The question addressed here is at which pressure the Fermi velocity of LuYZrTa (Pmm2) comes to 2.711 ×10⁵ m/s within 0.010 ×10⁵ m/s. Calculations with r2SCAN in GPAW provide the answer. Calculations are available only at the settings 0, 2, 4 and 8 GPa.

The search begins at 2 GPa, where the result is 2.657 ×10⁵ m/s. To learn which way to move from a value below the target, a second calculation is carried out at 8 GPa. It gives 2.840 ×10⁵ m/s. A straight line through the last two runs reaches the target at about 3.8 GPa. The nearest available setting is 4 GPa, which gives 2.712 ×10⁵ m/s. This is within the tolerance, and the search ends after three runs.